We have 10 point defects in crystals that contain antimony and want one whose defect formation energy is 2.238 eV, plus or minus 0.080 eV. One candidate at a time, we calculate it with rev-vdW-DF2 in Quantum ESPRESSO. Earlier calculations give us the maximum shift of a host atom for each candidate. They are collected here:

| candidate | crystal structure | defect | max. shift of a host atom (Å) |
|---|---|---|---|
| Ge2Sb2Te5 | P-3m1 | Te vacancy (next to 6 Ge), cell of 35 atoms | 0.167 |
| BiSb3Te3Se3 | R3m | Sb vacancy (site 3 of 3), cell of 29 atoms | 0.218 |
| GeBi2Sb2Te7 | P3m1 | Sb-on-Bi antisite (site 2 of 2), cell of 36 atoms | 0.070 |
| GeBiSbSe4 | R3m | Se-on-Sb antisite, cell of 28 atoms | 0.221 |
| GeBiSbTe4 | R3m | Te-on-Bi antisite, cell of 28 atoms | 0.135 |
| Ge2SbAsTe5 | P3m1 | Te vacancy (next to 3 As and 3 Ge), cell of 35 atoms | 0.202 |
| GaGe2SbTe5 | P3m1 | Ge-on-Ga antisite, cell of 36 atoms | 0.054 |
| GeBi3SbTe7 | P3m1 | Te-on-Bi antisite (site 1 of 3), cell of 36 atoms | 0.072 |
| GeSb2S4 | R3m | S vacancy (site 1 of 4), cell of 27 atoms | 0.896 |
| ScGe2SbTe5 | P3m1 | Sb-on-Sc antisite, cell of 36 atoms | 0.209 |

We can lean on what is known for point defects in crystals that contain antimony. There, those with a larger maximum shift of a host atom have mostly shown a higher defect formation energy, and this guides the choice. We start with the Sb-on-Sc antisite in ScGe2SbTe5, and its defect formation energy comes out at 2.777 eV. Since that's too high, we look for a smaller maximum shift of a host atom. For the Ge-on-Ga antisite in GaGe2SbTe5 the maximum shift of a host atom is 0.054 Å, and the result is 0.216 eV. The linear estimate says a maximum shift of a host atom of about 0.176 Å. The best match left is the Te vacancy in Ge2Sb2Te5, with 0.167 Å, and it comes out at 2.208 eV. This is close enough to the target of 2.238 eV, so the search can stop with this crystal.